At which strain along [110] under uniaxial stress does the minimum direct gap of Si3Sn (P-4m2) come to 0.451 eV, within 0.006 eV? Calculations with PBE in the unnamed code answer this. The available settings are limited to 0, +0.75, +1.5 and +2.25 %, and no runs are possible between or beyond them.

A first run at +1.5 % gives 0.415 eV. Since the result is too low and the direction is not known from a single run, we try +2.25 %. This gives 0.374 eV. Drawing a straight line through the last two results gives about +0.84 % for the target. The closest setting that can be run is +0.75 %. It gives 0.455 eV. That result is close enough to 0.451 eV, and the search stops.